Screening crystals that contain molybdenum for a given mean nearest-neighbour distance

Among 17 crystals that contain molybdenum, one with a mean nearest-neighbour distance of 2.76 Å, within 0.03 Å, is sought. Calculations use PBEsol in GPAW, for one candidate at a time.

The known mean atomic mass of the candidates is as follows.

| candidate | mean atomic mass (u) |
|---|---|
| VMo3N4 (P-3m1) | 49.4 |
| NbMo2N3 (P-3m1) | 54.5 |
| TaCo3Ru3Mo (P-4m2) | 94.6 |
| AlMoC (P31m) | 45.0 |
| NiRu2Mo2Si4 (P3m1) | 62.8 |
| WMo (P2/m) | 139.9 |
| NbCo6Mo (P-6m2) | 67.8 |
| MoSi2 (fluorite) | 50.7 |
| HfMoPC (P3m1) | 79.4 |
| Mo2As3P (Cm) | 74.6 |
| MoC2 (P6_222) | 40.0 |
| Mo4C3 (Cmmm) | 60.0 |
| HfRuMoN3 (I4mm) | 69.6 |
| MoGe2 (Pnma) | 80.4 |
| TaNbMo4 (F-43m) | 109.6 |
| Nb5Mo3 (R32) | 94.0 |
| TiMoSi2 (Pmn2_1) | 50.0 |

In earlier results for crystals that contain molybdenum, the mean atomic mass and the mean nearest-neighbour distance mostly rise together. A higher mean atomic mass thus points to a larger mean nearest-neighbour distance. This guides the choice. MoC2 is calculated first. It gives 2.12 Å. Since the result is too low, TaNbMo4 comes next. Its mean atomic mass of 109.6 u is higher. The calculation gives 2.75 Å. This is the crystal that was looked for. The search took two runs.